### Tuning the density of Sb2Te3 (C2/m) through the pressure

My goal was a density of 6.631 g/cm³ for Sb2Te3 (C2/m), within 0.020 g/cm³, by adjusting the pressure. I did the calculations in CP2K at the PBE+D3(BJ) level. The settings available to me are 0, 0.5, 1, 1.5 and 2 GPa, and nothing in between.

Starting at 0 GPa, I got a value of 6.531 g/cm³. The last result was too low, and since pressure raises the density, 1 GPa was the sensible next setting. That run gave 6.736 g/cm³.

Following a straight line through the last two results, I expected the target near 0.49 GPa. So I tried 0.5 GPa, the nearest setting, and got 6.638 g/cm³. This meets the target of 6.631 g/cm³ within the tolerance, and I ended the search after three runs.